At which strain along [0001] under uniaxial stress does the mean nearest-neighbour distance of Si3Ge5 (R3m) come to 2.433 Å, within a tolerance of 0.001 Å? To answer this, a series of LAK calculations was run in VASP. Calculations are available only at 0, +0.75, +1.5 and +2.25 %, so the answer can be given only in terms of these settings.

The first setting tried is +1.5 %, which gives 2.448 Å.

The present value is too high. Given that stretching a crystal usually moves its atoms apart, the appropriate step is towards +0.75 %, and the run at that setting returned 2.442 Å.

Drawing a straight line through the two most recent runs places the target at roughly −0.38 %, so the next run is made at the nearest available setting, 0 %, and gives 2.433 Å.

With this value inside the tolerance, the search is complete, having taken three runs in total.

All of the calculations mentioned in this section are gathered in the following table, which preserves the order in which they were made.

| strain (%) | mean nearest-neighbour distance (Å) |
|---|---|
| 1.5 | 2.448 |
| 0.75 | 2.442 |
| 0 | 2.433 |